We searched for the share of W replaced by Mo that gave WC (WC type) a density of 15.297 g/cm³, within 0.300 g/cm³. The calculations used PBE in GPAW. Runs were possible only at 0, 33.3, 66.7 and 100 %.

At 100 %, the first run gave 8.640 g/cm³.

The first run sat at the edge of the available settings, and its value came out too low. That left one side to search. 66.7 % came next and gave 10.936 g/cm³.

From the last two runs, a straight line gave about 3 %. We took 0 %, the closest available. It gave 15.470 g/cm³.

The run at 0 % gave 15.470 g/cm³ and met the target. We stopped after three runs.